Mean nearest-neighbour distance of Ga3InSe3S (P3m1) as a function of biaxial strain in the (0001) plane

We seek the biaxial strain in the (0001) plane at which Ga3InSe3S (P3m1) has a mean nearest-neighbour distance of 2.4750 Å, to within 0.0010 Å. The mean nearest-neighbour distance is calculated with r2SCAN+D3(BJ) using VASP. Consider only -1, 0, +1 and +2 %, since runs at any other setting are not possible here.

Start with 0 %. The result is 2.4677 Å. The value so far is too low. Since stretching a crystal usually moves its atoms apart, the next setting is +2 %. It gives 2.4840 Å. Drawing a straight line through the last two results puts the target near +0.9 %. The closest setting available is +1 %. It gives 2.4756 Å. This lies within the tolerance, and the search ends.